At which biaxial strain in the (11-20) plane does the mean nearest-neighbour distance of Al3Ga2Sb2As3 (R3m) equal 2.5494 Å, within 0.0020 Å? Calculations with PBEsol in VASP settle it. Settings are fixed in advance. They are 0, +1, +2 and +3 %, and runs are possible at these only.

The search starts at 0 %. The result is 2.5091 Å.

The value so far is too low. It is known that stretching a crystal usually moves its atoms apart. The next setting is therefore +2 %. It gives 2.5346 Å.

The last two runs define a straight line. It meets the target near +3.2 %. The run is made at +3 %, the nearest setting, and gives 2.5481 Å.

The result meets the target of 2.5494 Å within the tolerance. The search stops after three runs.